Screening band gaps of crystals of space group Pm

This entry looks for a band gap of 1.584 eV, to within 0.200 eV, among 12 crystals of space group Pm, calculating one candidate at a time with PBE0 in the unnamed plane-wave code. No relaxation was part of these runs. The structures had already been relaxed with PBEsol. Known mean atomic mass for all candidates:

| candidate | mean atomic mass (u) |
|---|---|
| Al2AsP | 39.96 |
| HfTi2SiO8 | 35.86 |
| AlInAsP | 61.92 |
| AlIn5As3P3 | 76.56 |
| In2AsP | 83.88 |
| Si3Ge3N8 | 29.59 |
| In4Se3S | 91.03 |
| Ga2AsP | 61.34 |
| HfSiGe2O8 | 39.99 |
| In4SeS3 | 79.30 |
| ZrHfTi2O8 | 41.12 |
| HfTiSiGeO8 | 37.92 |

Within crystals of space group Pm, earlier results mostly pair a higher mean atomic mass with a smaller band gap. The selection follows this.

1. First candidate: AlIn5As3P3, with a band gap of 1.958 eV.
2. Above target, so the next pick is In2AsP, whose mean atomic mass, 83.88 u, is higher. Result: 1.475 eV.

Close enough to 1.584 eV. This crystal is the one, found after two runs.